The question was which of 14 crystals that contain indium had a band gap of 1.2 eV, within 0.1 eV. We calculated the band gap one candidate at a time, with PBE in FLEUR. Before any of this, the crystal structures had been relaxed with r2SCAN.

The mean atomic mass of every candidate was already known and was listed as follows.

| candidate | structure | mean atomic mass (u) |
|---|---|---|
| LuInPd | P-62m | 132 |
| Al3Ga2InN6 | P31m | 35 |
| Cs2InAgF6 | Fm-3m | 60 |
| GaInP2 | P4/mmm | 62 |
| InCuO2 | R-3m | 53 |
| GaIn2Te3 | Immm | 114 |
| Ga2InBi2As | Cm | 125 |
| AlIn3O6 | R-3 | 47 |
| Al2InSb2As | Cm | 81 |
| Al2GaInSb4 | P-42m | 91 |
| InAuPdSb | F-43m | 135 |
| ZnIn2S4 | I-4 | 60 |
| TiInN2 | P4/nmm | 48 |
| LuScIn2N4 | Cm | 63 |

We relied on a trend from earlier results for crystals that contain indium: a higher mean atomic mass mostly came with a smaller band gap.

1. The first candidate was ZnIn2S4, and its band gap came out as 1.6 eV.
2. The value was too high. Next came Al2InSb2As, a crystal with a higher mean atomic mass (81 u), and it gave 0.5 eV.
3. Going by a straight line through the two latest results, we wanted a mean atomic mass near 68 u. That pointed to LuScIn2N4, with 63 u, which gave 1.2 eV.

That matched 1.2 eV, which made this the crystal we had been after.